I ask at which strain along [010] under uniaxial stress the volume per atom of Ba2SrTi3O9 (Cmmm) reaches 12.61 Å³, within 0.02 Å³, and answer this with PBE calculations in the unnamed code. The settings available to me were -3.6, -2.4, -1.2 and 0 %, and I have no results in between.

The initial run at -2.4 % gives a value of 12.56 Å³. At this point my result was too low. It is known that stretching a crystal usually gives it more volume, so the next setting I chose was -1.2 %, and it yielded 12.64 Å³. The search ended without a match. Between the adjacent settings -2.4 % and -1.2 %, the result passes through 12.61 Å³, but neither run falls within the tolerance. Of the two, -1.2 % comes closest with 12.64 Å³. Interpolating linearly, I estimate that the target corresponds to about -1.7 %.